### On the biaxial strain in the (0001) plane required for a given volume per atom of Zr3CN (R3c)

For Zr3CN (R3c), the biaxial strain in the (0001) plane is sought at which the volume per atom comes to 15.500 Å³, within 0.040 Å³. Each run is a calculation with PBE in VASP 6.6.1. The set of settings at which calculations were possible is limited to 0, +1.2, +2.4 and +3.6 %.

The first calculation, at 0 %, gives 15.001 Å³. The search has so far produced a value that is too low. As stretching a crystal usually gives it more volume, the next run is made at +1.2 %, which returns 15.250 Å³. On a linear estimate from the last two points, the target should be reached at roughly +2.4 %. At +2.4 %, the nearest setting available, the calculation gives 15.502 Å³. Since this agrees with the target of 15.500 Å³ to within the tolerance, the search concludes after three runs.

For reference, the table below lists every run discussed so far, arranged in the order of execution.

```
strain (%)  volume per atom (Å³)
0                         15.001
1.2                       15.250
2.4                       15.502
```